Among 13 crystals that contain barium, we searched for one with a formation energy of −1.2587 eV/atom to within 0.1000 eV/atom. Each candidate was calculated in turn with r2SCAN as implemented in the unnamed plane-wave code.

The volume per atom of each candidate is known from earlier calculations and is listed below.

```
candidate       structure  volume per atom (Å³)
Ba3SrNb2Al2O12       I4mm                  12.7
Ba2Tl2CuO6         I4/mmm                  16.0
BaZnSi           P6_3/mmc                  26.9
BaAl4              I4/mmm                  23.6
Ba2TiTaO6           Fm-3m                  13.3
BaSi                 Cmcm                  31.6
Ba2TaBiO6          P4/mmm                  15.8
BaSe3              P4/mbm                  27.3
BaSrIn2O5              Cc                  16.3
Ba2YSbO6            Fm-3m                  15.0
Ba2HfSe2S2         I4/mmm                  28.9
BaSnS3           P6_3/mmc                  26.1
BaSrCa2Ti4O12      I4/mmm                  11.9
```

Earlier results for crystals that contain barium show that those with a larger volume per atom mostly have a higher formation energy. This trend guides the choice of candidates.

1. The first calculation, for BaSe3, gave −1.1437 eV/atom.
2. The value was too high. The next candidate, BaSnS3, has a smaller volume per atom of 26.1 Å³, and it gave −1.2609 eV/atom.

It is therefore the crystal that was looked for. The search required two runs.